### The minimum direct gap of crystals of space group R3m: locating a crystal with a wanted value

Among 10 crystals of space group R3m, the one with a minimum direct gap of 1.08 eV is to be found, to within 0.10 eV. The candidates are calculated one at a time in VASP with LAK. For the relaxation of the crystal structures, which was done before these calculations, r2SCAN had been used. The table below gives the known mean atomic mass of all candidates.

```
candidate,mean atomic mass (u)
Ca2AuN,72.78
InAlSb2,96.33
CsAlBr2Cl2,65.10
LiBrO3,26.97
CuSbTeSe,97.97
AlIn4Sb5,109.51
KBrO3,33.40
Al2B3N5,15.64
AlGaIn3P5,59.60
NaBrO3,30.18
```

From earlier results it is known that, for crystals of space group R3m, the minimum direct gap is mostly smaller when the mean atomic mass is higher. This rule, which is limited to crystals of space group R3m, is followed here. To begin with, the minimum direct gap of NaBrO3 is calculated. It is 4.03 eV. The value is too high. The next candidate is therefore InAlSb2, whose mean atomic mass of 96.33 u is higher, and 1.05 eV is found for it. The target, 1.08 eV, is met within the tolerance, so the search ends with this crystal after two runs.